Finding the biaxial strain in its plane at which MoSeS (single layer) reaches a target minimum direct gap

Sought: the biaxial strain in its plane that brings the minimum direct gap of MoSeS (single layer) to 2.11 eV, within 0.03 eV. Each run uses HSE06@PBE in GPAW. The crystal structures were relaxed beforehand with PBEsol. The available settings are 0, +1.2, +2.4 and +4.8 %. No other setting can be run.

Starting at +4.8 %, the result is 1.72 eV. Since the first run already used an end setting and fell short, the remaining candidates all lie on one side of it. Of these, +2.4 % was tried next and gave 1.97 eV. The last two runs, joined by a straight line, point to about +1.1 %. At +1.2 %, the nearest available setting, the result is 2.11 eV. The target is met at +1.2 %, with 2.11 eV. That took three runs.